**Exercise: choosing from crystals of the Cu3Au type by Fermi velocity**

The exercise asked which of 9 crystals of the Cu3Au type had a Fermi velocity of 3.88 ×10⁵ m/s, within 0.20 ×10⁵ m/s. The Fermi velocity was calculated with PW91 in FLEUR MaX-R8.1, one candidate at a time. Before these calculations, the crystal structures had been relaxed with PBEsol. Before any runs were made, the mean atomic mass of every candidate was available, and the table listed it.

| candidate | mean atomic mass (u) |
|---|---|
| AgW3 | 164.85 |
| NiW3 | 152.55 |
| Ni3Ge | 62.18 |
| Ru3Ge | 93.96 |
| CuAu3 | 163.61 |
| Nb3Ag | 96.65 |
| TiCo3 | 56.17 |
| Pt3Sn | 175.99 |
| Sc3Zn | 50.06 |

Earlier data on crystals of the Cu3Au type showed a higher mean atomic mass mostly paired with a higher Fermi velocity. The next candidate was chosen with this in mind.

1. A first run was made for Sc3Zn, giving 1.78 ×10⁵ m/s.
2. The value lay below the target, so the search moved to a higher mean atomic mass. For Nb3Ag, with 96.65 u, the calculation gave 3.85 ×10⁵ m/s.

This crystal met the target within the tolerance, and the search ended after two runs.